Using mBEEF in VASP, we look for the biaxial strain in the (11-20) plane at which the density of NbN (NiAs type) equals 8.528 g/cm³ to within 0.009 g/cm³. Only the settings -0.5, 0, +0.5 and +1 % can be computed, and the search is restricted to these values.

The first run, at 0 %, gives 8.465 g/cm³.

The result so far is too low, and stretching a crystal usually lowers its density. On that basis the search continues with -0.5 %, which returns 8.525 g/cm³. The result lies within the tolerance, which completes the search after two runs.